### Screening of crystals of space group Pmmm that contain silicon by maximum zone-centre phonon frequency without LO shift

A crystal with a maximum zone-centre phonon frequency without LO shift of 364.5 cm⁻¹, to within 3.0 cm⁻¹, is to be found among 13 crystals of space group Pmmm that contain silicon. Each candidate is calculated in turn with PET-OMat-S in UPET.

Listed below, for each candidate, is the mean nearest-neighbour distance as obtained in earlier calculations.

| candidate | mean nearest-neighbour distance (Å) |
|---|---|
| Ti2V2Si3Ge | 2.5479 |
| ZrHf3Si4 | 2.7109 |
| Ti2TaCoSi4 | 2.4774 |
| TiNbSi2 | 2.6023 |
| Ti2TaVSi4 | 2.5529 |
| HgPt10Si2Pb | 2.5704 |
| VCoSi2 | 2.5042 |
| ZrNbSi2 | 2.6729 |
| LaYRu6Si4 | 2.5679 |
| ZrNbNi2Si4 | 2.6253 |
| Ti2TaPtSi4 | 2.5422 |
| ZrNb3Si4 | 2.6236 |
| HfNbSi2 | 2.6606 |

Earlier results for crystals of space group Pmmm that contain silicon show that those with a larger mean nearest-neighbour distance mostly have a lower maximum zone-centre phonon frequency without LO shift. This was used to guide the choice of candidates.

The first candidate is LaYRu6Si4, and its maximum zone-centre phonon frequency without LO shift comes out as 419.3 cm⁻¹. The last value lies above the target. Moving to a larger mean nearest-neighbour distance, ZrNbSi2 (2.6729 Å) is calculated, and 388.7 cm⁻¹ is obtained. A crystal with a larger mean nearest-neighbour distance is required, as the last value is too high. ZrHf3Si4, whose mean nearest-neighbour distance is 2.7109 Å, yields 338.2 cm⁻¹. For the mean nearest-neighbour distance, the data obtained so far and the rule guiding the search place the wanted crystal between 2.6729 Å and 2.7109 Å. No untried candidate is found in this range, and the search is therefore closed without a match. Across three runs, the result nearest to 364.5 cm⁻¹ was recorded for ZrNbSi2, at 388.7 cm⁻¹.